# Search among crystals of space group P-4m2 that contain oxygen for a given band gap

Among 9 crystals of space group P-4m2 that contain oxygen, the search looks for a band gap of 2.81 eV, within 0.10 eV. Each candidate is calculated in turn with HSE03 in VASP 6.6.1. The structures used here were relaxed with PBEsol in advance.

Already available for all candidates is the mean atomic mass:

```
candidate,mean atomic mass (u)
LuNbO4,55.31
MgCdO2,42.18
Si2SnCO8,26.24
TiSi2SnO8,29.23
HfTiO4,48.39
HfGeO4,52.52
YNbO4,40.97
ScTaO4,48.32
Si2GeSnO8,31.29
```

Among crystals of space group P-4m2 that contain oxygen, a higher mean atomic mass has mostly gone with a smaller band gap in earlier results, and the choice follows this. The search starts with ScTaO4, which gives 3.80 eV. Too high, so next is LuNbO4, with its higher mean atomic mass (55.31 u). It comes out at 2.72 eV. This crystal is the one looked for, found after two runs.